### Finding a crystal with a wanted minimum optical phonon frequency among crystals of 5 elements

I searched 13 crystals of 5 elements for a minimum optical phonon frequency of 19.90 cm⁻¹, allowing 1.00 cm⁻¹. The calculations were made with PET-OMAD-S in UPET, one candidate after another.

The table below lists the bulk modulus of each candidate, as known from earlier calculations.

| candidate | bulk modulus (GPa) |
|---|---|
| Sc4Cu2AsPSe4 (C222) | 65.79 |
| CuAgHgPbS4 (I-4) | 60.29 |
| ZnCuAgSiSe4 (I-4) | 66.17 |
| ZnCd4HgTe4Se2 (P3m1) | 44.13 |
| Zn3HgTeSe2S (Pm) | 56.46 |
| HfCu2HgSeS3 (Cm) | 73.29 |
| MgAg2SnTe3S (Cc) | 37.41 |
| Cu2HgSnSeS3 (Cm) | 67.72 |
| Al2GaIn3As3P3 (Cm) | 65.17 |
| ZnBeCd4Te4Se2 (P3m1) | 45.94 |
| Mg3ZnTeSe2S (Amm2) | 46.73 |
| Zn3PbTeSe2S (Pm) | 40.24 |
| Cd4Si2GeSnN8 (P1) | 155.49 |

The search was guided by a trend seen in earlier results for crystals of 5 elements, namely that a higher bulk modulus mostly comes with a higher minimum optical phonon frequency. I began with ZnCd4HgTe4Se2, whose minimum optical phonon frequency came out as 16.16 cm⁻¹. The result being too low, the next candidate was ZnBeCd4Te4Se2, which has a higher bulk modulus (45.94 GPa). It gave 20.52 cm⁻¹. This is the crystal sought. The search took two runs in total.